Goal: the biaxial strain in its plane where GaHgSeS (single layer)'s density of states near the Fermi level comes to 0.342 states/eV per atom, within 0.006 states/eV per atom. Calculations are done with PBEsol in FLEUR. Relaxation of the structures was done earlier, with PBE. The available settings are -1, 0, +1 and +2 %, and no others.

The calculation at 0 % comes first. It gives 0.368 states/eV per atom. Too high, and one run gives no direction. A second run follows at +2 %. It gives 0.460 states/eV per atom. Draw a straight line through the last two results. It meets the target near -0.6 %. So the next run is at -1 %, which gives 0.345 states/eV per atom. This meets the target 0.342 states/eV per atom. No further runs are needed.

The runs are collected in the following table, in the order they were made.

```
strain (%)  DOS within 0.2 eV of the Fermi level (states/eV per atom)
0                                                               0.368
2                                                               0.460
-1                                                              0.345
```